Goal: a maximum zone-centre vibration frequency of 715.63 cm⁻¹ for GaN (wurtzite), within 2.00 cm⁻¹, by adjusting the share of Ga replaced by Al. Calculations: PBE, VASP. Runs are possible at 0, 16.7, 50, 83.3 and 100 % and at no other settings.

I started at 16.7 %, which gives 669.86 cm⁻¹. The result is too low. I made a second run at 83.3 % to find the direction, and it gives 709.11 cm⁻¹. From a linear estimate over the last two runs, the target should be near 94 %. The nearest setting I can use is 100 %: 715.08 cm⁻¹. The target of 715.63 cm⁻¹ is met within the tolerance, and the search stops.